Effect of strain along [0001] under uniaxial stress on the density of Al2GaB2N5 (R3m), with a target value in view

Question: what strain along [0001] under uniaxial stress gives Al2GaB2N5 (R3m) a density of 4.023 g/cm³, within 0.006 g/cm³? The runs below use PBE as implemented in VASP 6.6.1. Runs are available at -3.6, -2.4, -1.2 and 0 % and at no other settings.

The first run, at 0 %, gives 3.974 g/cm³. So far the result is too low. Because stretching a crystal usually lowers its density, the next run used −2.4 %. It gives 4.035 g/cm³. With the target between the values at −2.4 % and 0 %, I choose −1.2 % next. The result is 4.005 g/cm³. I stop here without a hit. The target, 4.023 g/cm³, falls between the results for the adjacent settings −2.4 % and −1.2 %, and neither result is close enough. I record −2.4 % as the closest, with 4.035 g/cm³, and a linear estimate of about −1.9 % for the point where 4.023 g/cm³ would be reached.